### Setting the lattice parameter b of GaInSb2 (R3m) through control of share of Sb replaced by As

This section determines the share of Sb replaced by As at which the lattice parameter b of GaInSb2 (R3m) reaches 4.216 Å, within 0.020 Å. The answer is obtained from PBEsol calculations in the unnamed plane-wave code. The available runs are restricted to the settings 0, 16.7, 66.7, 83.3 and 100 %.

The first run, at 0 %, gives 4.463 Å. Because the initial run was made at the extreme setting and its value was too high, the search could continue in one direction only. At 66.7 % the value is 4.258 Å. From the last two runs, a linear estimate puts the target at approximately 80 %. The next run is therefore at 83.3 %, the nearest setting available, and gives 4.207 Å. With this result the target of 4.216 Å is met within the tolerance, and the search ends.